Locating the biaxial strain in the (001) plane at which CuAuSn8 (C222) reaches the wanted mean nearest-neighbour distance

At which biaxial strain in the (001) plane does the mean nearest-neighbour distance of CuAuSn8 (C222) come to 2.815 Å, within 0.001 Å? We answer this with PBE runs in Quantum ESPRESSO. We can run the calculations only at -1, -0.5, 0, +0.5 and +1 %.

Starting point 0 %. Result: 2.819 Å. We know that stretching a crystal usually moves its atoms apart. With the value too high, the next setting is -1 %, and it returns 2.811 Å.

Drawing a straight line through the last two points puts the target near -0.50 %. At -0.5 %, the nearest option, we obtain 2.815 Å. This is within the tolerance, so the search stops here.